# Searching over the biaxial strain in the plane normal to [001] for a wanted shortest interatomic distance in CdCu2GeSe4 (I-42m)

The target for CdCu2GeSe4 (I-42m) is a shortest interatomic distance of 2.382 Å, within 0.001 Å. The setting to find is the biaxial strain in the plane normal to [001], and PBEsol calculations in the unnamed code are used for it. Keep in mind that runs are restricted to -3, -2.25, -1.5, -0.75 and 0 %.

The first run, at −3 %, gives 2.366 Å. We are too low at the moment. Since stretching a crystal usually moves its atoms apart, −1.5 % is the sensible next step. It comes out at 2.374 Å. The linear estimate from the last two runs is about 0.00 %. The closest available setting is 0 %, and it gives 2.382 Å. That is within the tolerance, so the search stops here.